Which of 15 arsenic-doped crystals has a substitution energy of 4.4 eV, within 0.3 eV? To find out, the substitution energy was calculated for one candidate after another with PBEsol in the unnamed code.

For each of the candidates, the distance to the site's neighbours is known from previous calculations. These values are given below.

```
candidate   crystal structure                             defect  mean distance to neighbours (Å)
NiPdGe                 P4/nmm         As-doped, cell of 24 atoms                           2.4938
ZrTiSi2                Pmc2_1         As-doped, cell of 32 atoms                           2.6651
Ca2SnO4                  Pbam         As-doped, cell of 28 atoms                           2.6482
Sr3SiO                   Pnma         As-doped, cell of 40 atoms                           3.3558
MgGeP2                  I-42d         As-doped, cell of 32 atoms                           2.5051
Cd5TeSeS3                 R3m         As-doped, cell of 40 atoms                           2.5612
CdAg2SiS4              Pmn2_1         As-doped, cell of 32 atoms                           2.3089
GeSb2Se4                    –  As-doped, sheet, cell of 28 atoms                           2.5514
Ba5Sn3                 I4/mcm         As-doped, cell of 32 atoms                           3.5553
ZnAlNO                 Pmc2_1         As-doped, cell of 32 atoms                           2.3197
ZnHg3Se2S2               Pmm2         As-doped, cell of 32 atoms                           2.4965
MoN                    P6_3mc         As-doped, cell of 48 atoms                           2.2253
ZnCN2                   I-42d         As-doped, cell of 32 atoms                           1.7932
Si5Ge3C2                   Cm         As-doped, cell of 30 atoms                           2.3541
W4Si5Ge3                 Amm2         As-doped, cell of 24 atoms                           2.6867
```

In earlier results for arsenic-doped crystals, the distance to the site's neighbours and the substitution energy mostly move in opposite directions, with a larger distance to the site's neighbours going with a lower substitution energy, and this guided the choice.

For the first candidate, As-doped MgGeP2, the substitution energy is 0.2 eV. The result falls short of the target, so As-doped MoN was chosen for its smaller distance to the site's neighbours (2.2253 Å). It gives 4.4 eV. This is close enough to 4.4 eV to meet the tolerance, so this crystal is the one that was wanted.